The aim is to find, among 10 crystals of 5 elements, one whose bulk modulus is 42.16 GPa to within 7.00 GPa. Each candidate is calculated in turn with PET-MAD-S 1.6, using UPET 0.3.1.

For each candidate, the mean nearest-neighbour distance from earlier calculations is as follows.

```
candidate,mean nearest-neighbour distance (Å)
Cu2HgSiSeS3 (Cm),2.26
In4Ag3AuI4N4 (C2),2.31
GaIn5Sb3As2P (Pm),2.63
ZrHf3NbC3N2 (Imm2),2.26
ZnCd2HgTe2Se2 (Pm),2.62
AlGa2Cd3Sb3Te3 (Cm),2.71
Al2Ga3InAs4N2 (Cm),2.13
TaNbVCN2 (Amm2),2.07
Mg3Zn2CdSe3S3 (Cm),2.44
Mg3Zn2Cd3Se3S5 (Cm),2.44
```

In earlier results for crystals of 5 elements, the ones whose mean nearest-neighbour distance is larger mostly have a bulk modulus that is lower, so the mean nearest-neighbour distance is a useful guide here. The first candidate is Mg3Zn2CdSe3S3, and its bulk modulus comes out as 56.04 GPa. The result is too high, so the next mean nearest-neighbour distance should be larger. ZnCd2HgTe2Se2 has 2.62 Å. It gives 44.34 GPa. With that, the crystal we were after is found, after two runs.